The aim was to identify, among 8 crystals that contain magnesium, a crystal whose effective hole mass is 1.391 mₑ to within 0.050 mₑ, with each candidate calculated in turn by PBE in VASP 6.6.1. All calculations were carried out on structures that had been relaxed beforehand using r2SCAN.

Table entries below give the band gap of each candidate as known from earlier calculations.

```
candidate       structure  band gap (eV)
MgZnCd6Hg2Se10         P1           0.40
SrMgZrSnO6            I-4           3.35
CaMg3Te8              R-3           1.25
MgTi2O5              Cmcm           2.76
MgTe2                Pa-3           1.16
MgCdSnO3             Pmm2           0.59
MgCd3HgSe5             Cm           0.51
Mg6ZnO7              R-3m           3.57
```

In earlier results for crystals that contain magnesium, crystals with a larger band gap mostly had a larger effective hole mass as well, which guides the selection here.

A first calculation for MgZnCd6Hg2Se10 gives 0.137 mₑ.

Since the result falls short of the target, we moved to a larger band gap and calculated SrMgZrSnO6 (3.35 eV), obtaining 1.379 mₑ.

With this result, the search has found the crystal it was looking for, after two runs.